The Debye temperature of Si3Ge7 (Imm2) as a function of share of Si replaced by Sn

Problem: determine the share of Si replaced by Sn that gives Si3Ge7 (Imm2) a Debye temperature of 300.9 K ± 6.0 K. Method: PET-OMat-S, as run in UPET 0.3.1. The setting can take only the values 0, 33.3, 66.7 and 100 %, and each run uses one of these.

We begin at 0 %, which yields 387.9 K.

An extreme setting was used first, and the value it produced is above the target. Because no setting lies further out, the search proceeds inward to 66.7 %, which gives 297.0 K. The result lies within the tolerance of the target value, and the search stops after two runs.